Finding the biaxial strain in the (010) plane that gives FeB2 (Pnma) the wanted minimum optical phonon frequency

My target is a minimum optical phonon frequency of 258 cm⁻¹ for FeB2 (Pnma), with a tolerance of 1 cm⁻¹. I vary the biaxial strain in the (010) plane and calculate each setting with PBEsol in VASP. I can only run calculations at the following settings: -2, -1, 0, +1 and +2 %.

I started at 0 %, which gives 252 cm⁻¹.

The value is below the target, and with a single point I cannot tell which way to move. I tried +2 % next and got 246 cm⁻¹.

From a straight line through the two most recent points, the target should be near -2.0 %. Running at -2 %, the closest available setting, gives 258 cm⁻¹.

This meets the target: at -2 % the result is 258 cm⁻¹, after three runs in total.